# Selecting a crystal with a set net spin moment per atom from films that contain palladium

The search covers 15 films that contain palladium and looks for a net spin moment per atom of 0.616 μB within 0.050 μB. Each candidate is calculated in turn with PBE in Quantum ESPRESSO 7.5. Each candidate's density of states near the Fermi level, as obtained in earlier calculations, is given here.

\begin{tabular}{lrrr}
\hline
candidate & crystal structure & film & DOS within 0.2 eV of the Fermi level (states/eV per atom) \\
\hline
FePd3(111) & Cu3Au type & 9.0 Å & 0.82 \\
Ni3Pd2(110) & I4/mmm & 3.8 Å & 1.75 \\
CoNiPd(11-20) & P3m1 & 5.3 Å & 1.24 \\
CoNi3Pd2(010) & Amm2 & 5.6 Å & 1.50 \\
NiPdPt2(110) & Pmmm & 4.5 Å & 1.81 \\
MnCoPd2(110) & Pmmm & 8.9 Å & 0.99 \\
Co2Pd7(110) & – & 12 Å, Co at the surface & 1.58 \\
FePd(11-20) & R-3m & 4.1 Å & 1.04 \\
MnCoNiPd(110) & Pmm2 & 6.5 Å & 0.95 \\
NiPd(11-20) & R-3m & 4.0 Å & 1.85 \\
FeCo2Ni2Pd(001) & – & 12 Å, Pd at the surface & 1.06 \\
FeCoPd(100) & I4mm & 7.2 Å & 0.87 \\
MnCo2Pd(110) & P4mm & 3.9 Å & 1.20 \\
Co6Pd(100) & C2/m & 4.2 Å & 1.05 \\
Ni2Pd7(110) & – & 12 Å, Ni at the surface & 1.65 \\
\hline
\end{tabular}

For films that contain palladium, the net spin moment per atom is mostly smaller where the density of states near the Fermi level is higher, according to earlier results. The next candidate is chosen on this basis.

1. MnCoNiPd(110) comes first and gives 1.684 μB.
2. Next, with a higher density of states near the Fermi level: Ni3Pd2(110) (1.75 states/eV per atom), giving 0.581 μB.

The search stops here, since this crystal matches 0.616 μB.